# Finding the biaxial strain in the (0001) plane that gives WN (WC type) a chosen mean nearest-neighbour distance

For WN (WC type), the biaxial strain in the (0001) plane is varied until the mean nearest-neighbour distance reaches 2.1819 Å within 0.0020 Å, with each run calculated by r2SCAN in VASP. At settings other than -3, -1.5, 0, +1.5 and +3 %, no runs could be done.

Starting at 0 % gives a value of 2.1889 Å.

Up to this point the value was too high. It is known that stretching a crystal usually moves its atoms apart, so the search moved to -1.5 % and obtained 2.1830 Å.

This is within the tolerance, so the search ended after two runs.